Screening crystals of space group Cm by Young's modulus

Among 11 crystals of space group Cm, I looked for one with a Young's modulus of 94 GPa to within 7 GPa, running PET-OMat-S in UPET 0.3.1 on one candidate after the other. The table lists the mean nearest-neighbour distance for each candidate, as obtained in earlier calculations.

| candidate | mean nearest-neighbour distance (Å) |
|---|---|
| Mg3SnPb2Se3S3 | 2.769 |
| Ga6AsN5 | 2.011 |
| Rb2Sn4Br5Cl5 | 2.821 |
| In3CuSn | 3.005 |
| MgNiSe2 | 2.398 |
| SiGeSn2N4 | 1.907 |
| GaIn2SbAs2 | 2.602 |
| CdCu2PbTeS3 | 2.422 |
| Mg3MnZnCdO6 | 2.018 |
| ZnHgS2 | 2.416 |
| Al6Sb3AsP2 | 2.483 |

Earlier results for crystals of space group Cm show that those with a larger mean nearest-neighbour distance mostly have a lower Young's modulus. That guides the choice of the next candidate. I started with GaIn2SbAs2 and got a Young's modulus of 65 GPa. To bring the value up, the next candidate has a smaller mean nearest-neighbour distance: CdCu2PbTeS3 (2.422 Å). The result is 47 GPa. Against the rule of thumb, CdCu2PbTeS3 took the value further from the target. Clearly the mean nearest-neighbour distance does not decide everything, and the search continues. Since the value falls short, a candidate with a smaller mean nearest-neighbour distance comes next. That is Mg3MnZnCdO6 (2.018 Å), which gives 98 GPa. With this result inside the tolerance, the search is complete after three runs.